**Searching among films with (10-10) faces that contain bismuth for a given work function**

Which of 13 films with (10-10) faces that contain bismuth has a work function of 4.490 eV, to within 0.070 eV? We calculate the work function with PBEsol in GPAW, one candidate at a time. We start from values of mean nearest-neighbour distance that were already calculated for every candidate:

```
candidate         crystal structure                     film  mean nearest-neighbour distance (Å)
CuAuSnBi(10-10)                   –   7 Å, Bi at the surface                                2.638
Mn3BiSb2(10-10)                   –  10 Å, Bi at the surface                                2.687
Na3Bi(10-10)                      –   9 Å, Na at the surface                                3.018
Cu2SnBi(10-10)                    –   7 Å, Bi at the surface                                2.547
K2Sn2BiAs(10-10)                  –   7 Å, Bi at the surface                                2.935
YInBiTe3(10-10)                   –    8 Å, Y at the surface                                2.971
In2BiTe3(10-10)               P-3m1                   11.5 Å                                2.992
KNa2Bi(10-10)                     –    9 Å, K at the surface                                3.067
NiBi(10-10)               NiAs type                    3.6 Å                                2.608
PdBi(10-10)               NiAs type                    7.4 Å                                2.775
CrPtBiSb(10-10)                   –   7 Å, Bi at the surface                                2.699
MnBi(10-10)               NiAs type                    3.7 Å                                2.751
ScInBiTe3(10-10)                  –   8 Å, Sc at the surface                                2.878
```

Earlier results for films with (10-10) faces that contain bismuth show that those with a larger mean nearest-neighbour distance mostly have a smaller work function. We use this to guide the choice.

We begin with K2Sn2BiAs(10-10), for which the calculation gives 3.198 eV. We fall short of the target, so the next candidate is Mn3BiSb2(10-10), with a smaller mean nearest-neighbour distance of 2.687 Å. Its result is 4.331 eV. The last two results, joined by a straight line, reach the target at a mean nearest-neighbour distance of roughly 2.652 Å. CuAuSnBi(10-10), with 2.638 Å, is the nearest candidate left, and its result is 4.471 eV. This value is within the tolerance, so this crystal is the one we wanted.